Runs with MACE-MPA-0 in MACE were used to locate the pressure at which the lattice parameter a of CoRuSi2 (P4/mmm) equals 2.869 Å to within 0.002 Å. Only 0, 3, 6, 9 and 12 GPa are available as settings for the runs.

The first run, at 6 GPa, gives 2.860 Å. So far the value is too low. The next setting follows from the fact that pressure usually shortens the lattice parameters, which points to 3 GPa. Its result is 2.870 Å. That result is within the tolerance of the target, which ends the search. The runs, interpolated, place exactly 2.869 Å at around 3.30 GPa.